## Locating a crystal with a specified electron affinity among films with (11-20) faces

The aim is to find, among 8 films with (11-20) faces, one with an electron affinity of 3.67 eV within 0.06 eV. Candidates are calculated one by one using PBE in CP2K. All structures were first relaxed with PBEsol and then used unchanged in the calculations. Each candidate's band gap has already been calculated. The values are summarised in the table below.

```
candidate            crystal structure                    film  band gap (eV)
La2SeO2(11-20)                   P-3m1                   4.0 Å          2.491
Al2AsP(11-20)                     P3m1                   9.8 Å          1.688
Zn5Te3Se2(11-20)                   R3m                   6.3 Å          1.675
HfCdO3(11-20)                      R3c                   5.5 Å          2.129
Mg3Zn5Ge2O10(11-20)                  –  8 Å, Ge at the surface          2.240
CaMgTe2(11-20)                    P3m1                   7.1 Å          2.254
B3BiSbAs(11-20)                   P3m1                   3.7 Å          0.979
MgPbSeS(11-20)                     R3m                   6.0 Å          0.854
```

In earlier results for films with (11-20) faces, crystals whose band gap is larger mostly have an electron affinity that is smaller. This trend steers the search. For the first candidate, B3BiSbAs(11-20), the result is 3.81 eV. Since the value is too high, Zn5Te3Se2(11-20) is tried next because of its larger band gap of 1.675 eV. Its result is 3.63 eV. This crystal meets the target of 3.67 eV, which concludes the search after two runs.